The question is this. At which pressure does the maximum atomic spin moment of FeO (I-4m2) reach 2.22 μB, within 0.30 μB? We answer it with calculations using MS2 in VASP 6.6.1. The crystal structures were relaxed beforehand with LDA, a different method from the one used for these values. Runs can only be made at 0, 1.5, 3, 4.5 and 6 GPa.

The first run, at 3 GPa, gives 2.94 μB. Too high. Since one run gives no direction, the next run is at 4.5 GPa, and it yields 2.82 μB. The last step went the right way but not far enough. The next run goes further, to 6 GPa, and gives 1.52 μB. We have now tried 4.5 GPa and 6 GPa, which sit next to each other among the settings. Their results lie on either side of 2.22 μB, but neither is close enough. The best we can report is 4.5 GPa, with 2.82 μB. A straight line between the two points meets the target at roughly 5.2 GPa.

The runs described so far are gathered below. Each row is one run, listed in the order in which it was made.

```
pressure (GPa),max. spin moment of an atom (μB)
3,2.94
4.5,2.82
6,1.52
```